Finding a target formation energy among crystals of space group Pnma that contain arsenic

Target: a formation energy of -0.902 eV/atom, within 0.050 eV/atom, among 15 crystals of space group Pnma that contain arsenic. Calculations are PBE+U in VASP, one candidate per run. Listing the volume per atom of each candidate, taken from calculations done before:

```
candidate  volume per atom (Å³)
Gd2AuAsP2                  21.7
FeCuAsO4                   12.5
LiNiAsO4                   11.0
MnAsO4F                    13.1
CsMnAsO4                   21.1
NaMnAsO4                   13.4
Gd2AuAs3                   23.1
GdAuAs                     21.7
Gd2RhAs3                   22.5
Eu3TlAs3                   29.7
CrAsO4                     11.9
LiCrAsO4                   11.6
GdZn3As3                   21.0
LiFeAsO4                   11.7
CrAsO4F                    13.3
```

Previous results for crystals of space group Pnma that contain arsenic link a larger volume per atom with a higher formation energy in most cases, and I choose the next candidate with that in mind.

I started with CrAsO4F and got -1.902 eV/atom. The result is below the target, so I picked Gd2AuAs3, with a larger volume per atom of 23.1 Å³. Result: -0.911 eV/atom. That matches -0.902 eV/atom within tolerance, so I have my crystal.